This search asks which strain along [110] under uniaxial stress gives Li2SnPb (P4/mmm) a volume per atom of 21.571 Å³, within 0.030 Å³. The calculations are done with PBE in GPAW. Runs can be done at -3, -1.5, 0, +1.5 and +3 %, but not at any setting in between or beyond.

We start at +3 % and get 21.937 Å³. So far the value is too high. Since stretching a crystal usually gives it more volume, the next setting to try is 0 %, which gives 21.576 Å³. That is close enough to the target of 21.571 Å³, so the search ends after two runs.